# A target minimum direct gap: choosing among crystals of space group P4/mmm

We look for a minimum direct gap of 2.22 eV, within 0.07 eV, among 9 crystals of space group P4/mmm, calculating one candidate at a time with RPBE in GPAW 26.7.0. All structures had first been relaxed with a separate method, r2SCAN.

For guidance we use the mean atomic mass, which is known for all candidates:

```
candidate	mean atomic mass (u)
W3MoO12	52.47
CsGeI2Br	107.85
CsPbI2Br	134.76
CsSnI2Br	117.06
SrCaTi2O6	31.94
Ba2HfPbO6	75.63
Ba2HfTiO6	59.70
Ba2ZrTiO6	50.97
Ba2TiSnO6	53.72
```

We can use a trend from earlier results: in crystals of space group P4/mmm, a higher mean atomic mass usually comes with a smaller minimum direct gap.

1. The calculation for W3MoO12, the first candidate, gives 0.32 eV.
2. Too low. We pick a crystal with a lower mean atomic mass, SrCaTi2O6 (31.94 u), and get 2.21 eV.

This crystal meets the target within the tolerance, and the search ends after two runs.